Required pressure for a given minimum direct gap of K3Sb (P6_3/mmc)

This memo records a search for the pressure at which K3Sb (P6_3/mmc) reaches a minimum direct gap of 2.828 eV, give or take 0.020 eV. All runs use GLLB-SC in GPAW 26.7.0. The geometries come from an earlier relaxation with r2SCAN. I can run the calculation at 0, 1.5, 3 and 4.5 GPa and at no other setting.

At 0 GPa the result is 2.400 eV.

I began at one end of the available settings. The value was too low, so the only settings left to try were on one side, and I continued with 1.5 GPa. It gave 2.600 eV.

From the last two runs, a linear estimate points to about 3.2 GPa, so I chose 3 GPa as the nearest available setting. It gives 2.732 eV.

A linear estimate from the last two points puts the target near 4.1 GPa. I ran the closest setting, 4.5 GPa, and got 2.835 eV.

This is close enough to the target of 2.828 eV, and the search ends after four runs.